# Searching crystals of four elements for a target minimum direct gap

Question: which of 15 crystals of four elements reaches a minimum direct gap of 2.644 eV, within 0.100 eV? I answer it one calculation at a time, with LDA in VASP 6.6.1.

Known formation energies of the candidates, from earlier calculations:

| candidate | structure | formation energy (eV/atom) |
|---|---|---|
| ScHf2NbO8 | Cmm2 | -3.697 |
| Al2Ga3InN6 | Cm | -0.983 |
| Cs2RbTaO8 | I-42m | -1.772 |
| VAlPb2O6 | Amm2 | -2.374 |
| HfTiGe2O8 | I-4m2 | -2.746 |
| BaSr2Zn3O6 | C2 | -2.401 |
| Zn3Be2Te4Se | Imm2 | -0.411 |
| Na2TaNbO6 | Amm2 | -2.699 |
| Sr2LuNbO6 | Amm2 | -3.463 |
| ZrHf2Pb3O9 | P4/mmm | -2.855 |
| BaZr2PbO6 | Amm2 | -3.256 |
| GaB2AsN2 | Cm | -0.394 |
| Cs2Nb2I3Br3 | Amm2 | -1.303 |
| Hf3GeSn4N8 | Pm | -0.807 |
| Zn7Te5SeS | Cm | -0.475 |

Earlier results for crystals of four elements show that those with a higher formation energy mostly have a smaller minimum direct gap. I use this to choose candidates.

1. I start with Sr2LuNbO6. Its minimum direct gap comes out at 1.671 eV.
2. Below target. The next choice is ScHf2NbO8, with a lower formation energy of -3.697 eV/atom, giving 2.707 eV.

That is the crystal sought. I needed two runs to find it.